Finding the share of Ag replaced by Cu that gives ScAg (CsCl type) a chosen lattice parameter a

The aim is to find the share of Ag replaced by Cu that brings the lattice parameter a of ScAg (CsCl type) to 3.3414 Å, to within 0.0090 Å. Calculations use PET-OMAD-S in UPET. Any run has to use one of 0, 25, 50, 75 and 100 %.

The first run, at 75 %, gives 3.2579 Å. This lies below the target. A second run at 25 % sets the direction and gives 3.3426 Å. Target reached: 25 % gives 3.3426 Å, using two runs in total.